For Al (fcc), the pressure that gives a Fermi velocity of 14.70 ×10⁵ m/s within 0.02 ×10⁵ m/s is determined with PBEsol, using Quantum ESPRESSO 7.5. Runs are restricted to 0, 3, 6 and 12 GPa.

A value of 14.99 ×10⁵ m/s results from the initial run at 0 GPa.

The first run was made at one end of the available settings, and its value was too high. Only settings on one side remain, so 3 GPa was run next. It gave 14.83 ×10⁵ m/s.

The last two runs, joined by a straight line, point to about 5.4 GPa. The nearest setting that can be used is 6 GPa, where 14.71 ×10⁵ m/s is found.

The target of 14.70 ×10⁵ m/s is thereby met within the tolerance. No further runs are needed.